## ZrGeSb (P4/nmm): setting the mean nearest-neighbour distance by adjusting the shear strain between [100] and [001]

You wanted to know what shear strain between [100] and [001] brings the mean nearest-neighbour distance of ZrGeSb (P4/nmm) to 2.8018 Å, give or take 0.0010 Å. I ran PBEsol calculations in GPAW 26.7.0 to find out. The calculations can only be run at 0, +1.5, +3 and +4.5 %.

At 0 %, the starting point, the result was 2.8221 Å.

The first run used a setting at one end of the range, and its result was too high. That leaves only the settings on one side, so I tried +3 % next, which gave 2.8022 Å. That falls within the tolerance, so no further runs were needed.